The aim is to find the pressure at which Pb2TeSe (P4/mmm) has a lattice parameter a of 4.461 Å, to within 0.005 Å. Calculations were performed with PBE using GPAW. Results exist for the settings 0, 1, 2 and 3 GPa only. Intermediate settings were not computed.

At 0 GPa, the initial calculation yields 4.523 Å. As pressure usually shortens the lattice parameters, and the value obtained so far was too high, the search continued with 1 GPa. The result was 4.489 Å.

A straight line through the last two runs reaches the target at about 1.8 GPa. The nearest available setting is 2 GPa, which gives 4.458 Å. The result is close enough to 4.461 Å, so no further runs are needed. The search took three runs.